Here the target is a density of 7.486 g/cm³ for ScNbSn4 (F222), within 0.020 g/cm³, and the quantity we vary is the biaxial strain in the (010) plane. Calculations are done with PBE in VASP. Keep in mind that calculations are available only at 0, +1, +2 and +3 %, so the answer has to be one of these settings.

At 0 %, the first calculation yields 7.606 g/cm³.

So far the result is too high. Recall that stretching a crystal usually lowers its density. Following that, we try +1 % next and obtain 7.484 g/cm³.

That is within the tolerance, which ends the search after two runs.

For the record, interpolation between the runs places exactly 7.486 g/cm³ near +0.98 %.